Search among crystals of space group C2/m that contain oxygen for a given effective electron mass

Using WC in SIESTA, candidates from 13 crystals of space group C2/m that contain oxygen are calculated in turn to find an effective electron mass of 0.317 mₑ, within 0.010 mₑ. Geometries come from an earlier relaxation with PBE.

Each candidate and its band gap, computed earlier:

```
candidate,band gap (eV)
Ga2O3,1.78
In2O3,0.54
YAlSi2O7,4.40
Lu2O3,3.89
Sr2MgB2O6,4.48
ZrHfSn2O8,1.80
ZnSnO3,1.54
Al2O3,4.30
LuYSi2O7,4.69
ZrHfGe2O8,1.14
AlInCu2O4,0.79
Bi4PClO4,0.34
Mg2As2O7,2.87
```

Guide for the choice: in earlier results for crystals of space group C2/m that contain oxygen, band gap and effective electron mass mostly rise together, a larger band gap with a larger effective electron mass. The search begins with Bi4PClO4, whose effective electron mass is 0.179 mₑ. That is below the target, so the next candidate should have a larger band gap: Ga2O3, whose band gap is 1.78 eV. It gives 0.208 mₑ. To raise the result, the next crystal has a larger band gap: Mg2As2O7, at 2.87 eV. Its calculation gives 0.389 mₑ. That is too high, so the next candidate should have a smaller band gap: ZrHfSn2O8, with 1.80 eV, which gives 0.320 mₑ. The search ends here, with this crystal as the answer.